The share of Zr replaced by Hf at which ZrO2 (P4_2/nmc) reaches a set lattice parameter a

At which share of Zr replaced by Hf does the lattice parameter a of ZrO2 (P4_2/nmc) come to 3.5928 Å, within 0.0030 Å? The search answers this with SevenNet-0 calculations in SevenNet 0.13.0. Calculations are available only at 0, 25, 50, 75 and 100 %.

At 75 %, the first run gives 3.6053 Å. This is above the target. A second point is needed to see the trend. At 100 % the value is 3.5926 Å.

This is within the tolerance. The search ends here. Interpolation between the runs puts exactly 3.5928 Å at about 99.6 %.